Calculations with LDA in SIESTA are used to find at which biaxial strain in its plane the mean nearest-neighbour distance of Bi3SbTe6 (single layer) comes to 3.0500 Å, within 0.0010 Å. The available settings are 0, +0.8, +1.6 and +3.2 %. No other settings can be run.

The first run, at 0 %, gives 3.0437 Å. The current result is too low. It is known that stretching a crystal usually moves its atoms apart. This points to +1.6 %, which gives 3.0573 Å.

From a straight line through the last two points, the target lies at about +0.74 %. The run at +0.8 % gives 3.0504 Å. This value is within the tolerance of the target. The search took three runs in total.